Surface energy of films that contain vanadium: search for a target value

Calculations with PBE in Quantum ESPRESSO 7.5 determine the surface energy of 11 films that contain vanadium, one at a time, until one comes to 1.32 J/m², within 0.10 J/m². Earlier calculations provide the mean nearest-neighbour distance of all candidates. They are listed here.

| candidate | crystal structure | film | mean nearest-neighbour distance (Å) |
|---|---|---|---|
| LuYV2O8(100) | I-4m2 | 3.6 Å | 1.805 |
| VCrO4(110) | Cmcm | 9.3 Å | 1.739 |
| Zr3Ti2VC6(010) | C2/m | 4.8 Å | 2.152 |
| VMnN2(11-20) | R-3m | 7.2 Å | 1.956 |
| HfVSi4(010) | Amm2 | 3.6 Å | 2.455 |
| V2Cd2O7(110) | C2/m | 11.1 Å | 1.817 |
| CaV2O6(110) | C2/m | 3.5 Å | 1.762 |
| VCoP2(11-20) | P6_3/mmc | 4.9 Å | 2.226 |
| NbVO5(100) | Pmn2_1 | 3.7 Å | 1.742 |
| NbVN2(11-20) | P3m1 | 6.2 Å | 1.896 |
| VB2(11-20) | P6/mmm | 9.0 Å | 1.900 |

The choice among films that contain vanadium is guided by earlier results. Within films that contain vanadium, a larger mean nearest-neighbour distance mostly comes with a higher surface energy.

1. A first calculation for LuYV2O8(100) yields 0.60 J/m².
2. Since the value is below the target, VMnN2(11-20) is chosen for its larger mean nearest-neighbour distance of 1.956 Å. Its result is 1.46 J/m².
3. A straight line through the last two results puts the target at a mean nearest-neighbour distance of about 1.931 Å. VB2(11-20) comes nearest among those left, at 1.900 Å, and gives 3.15 J/m².
4. With VB2(11-20), the result moves the wrong way despite the rule of thumb, so the mean nearest-neighbour distance does not explain everything. The search proceeds. With the value too high, the next candidate is V2Cd2O7(110), with a smaller mean nearest-neighbour distance (1.817 Å). It yields 0.34 J/m².
5. A linear estimate from the last two results gives a mean nearest-neighbour distance of about 1.846 Å. Of the remaining candidates, NbVN2(11-20) (1.896 Å) is closest. It yields 1.36 J/m².

After five runs, NbVN2(11-20) gives 1.36 J/m², which meets the target of 1.32 J/m².